# Lattice parameter c of Sn5Se7 (C2/m) as a function of share of Sn replaced by Bi

We asked at which share of Sn replaced by Bi the lattice parameter c of Sn5Se7 (C2/m) reaches 12.2350 Å, to within 0.0020 Å, and answered this with PBEsol calculations in the unnamed code. Only the settings 0, 6.67, 10 and 20 % are accessible in these calculations.

We started at 20 %, which gives 12.1815 Å. Because the first run was made at an extreme setting and its value came out too low, the search can move in one direction only. With 6.67 %, the result is 12.2399 Å. The results at 6.67 % and 20 % bracket the target. A run at 10 %, in between, yields 12.2337 Å. This is within the tolerance, so the search is complete.